The goal is a mean nearest-neighbour distance of 2.9744 Å, within 0.0010 Å, for LaIn5Ir (P4/mmm). The setting to adjust is the biaxial strain in the (001) plane, and each run uses PBE in CP2K. The settings that can be run are -0.8, 0, +0.8 and +1.6 %, and nothing in between.

A first calculation at 0 % yields 2.9651 Å. So far the result is too low, and it is known that stretching a crystal usually moves its atoms apart. The search therefore continues with +0.8 % and obtains 2.9743 Å. This result lies within the tolerance, and the search ends here.